The goal is a volume per atom of 32.6 Å³ for InSb (P3_121), within 0.1 Å³. The setting varied is the isotropic strain. Calculations use PBE in the unnamed code. Only the settings 0, +0.54, +0.66 and +2.4 % are available for runs.

The search starts at +0.66 %. The result is 33.3 Å³. The current value is too high. It is known that a stretched lattice has more volume per atom. The search therefore moves to +0.54 %, which gives 33.2 Å³.

The linear estimate through the two latest points is -0.18 %. Rounded to an available setting, this is 0 %. The calculation there gives 32.6 Å³. This value lies within the tolerance. The search is complete after three runs.